The aim is to find the biaxial strain in the (0001) plane at which TiMoS4 (P-6m2) has a density of states near the Fermi level of 0.25 states/eV per atom, to within 0.01 states/eV per atom. Calculations were performed with LDA using SIESTA. Structural relaxation was carried out separately, with r2SCAN+D3(BJ), before the properties were computed. Results exist for the settings -1, 0, +1 and +2 % only. Intermediate settings were not computed.

Starting at +1 %, the value obtained is 0.32 states/eV per atom. This is above the target. Since one run does not show which direction to take, a second run is made at 0 %, giving 0.28 states/eV per atom. A linear estimate from the last two results places the target near -0.8 %. The closest setting, -1 %, gives 0.25 states/eV per atom. As the result falls within the tolerance, the search is complete.